Which of 9 crystals that contain scandium has a band gap of 0.65 eV, within 0.07 eV? We calculate the band gap for one candidate at a time with vdW-DF-C09 in SIESTA. Before these calculations, each structure was relaxed with PBE. As a guide, here is the known mean atomic mass of every candidate.

\begin{tabular}{lr}
\hline
candidate & mean atomic mass (u) \\
\hline
Sc3Al2N5 (C2/m) & 25.9 \\
NaSc3HgSbAs3 (R3m) & 78.3 \\
Y3Sc4InN8 (Pm) & 42.1 \\
ScInN2 (R-3m) & 46.9 \\
BaSc2TiO6 (R32) & 37.1 \\
LuScO3 (I4/mcm) & 53.6 \\
ScInO3 (R3m) & 41.6 \\
LaSc2BO6 (R32) & 33.6 \\
ScAlBN3 (P3m1) & 20.8 \\
\hline
\end{tabular}

Earlier results on crystals that contain scandium show mean atomic mass and band gap moving in opposite directions in most cases. So a higher mean atomic mass points to a smaller band gap. NaSc3HgSbAs3 is tried first. Its band gap is 0.33 eV. The value is too low. Next comes LuScO3, whose mean atomic mass is lower, at 53.6 u. It gives 0.65 eV. This is the crystal we looked for.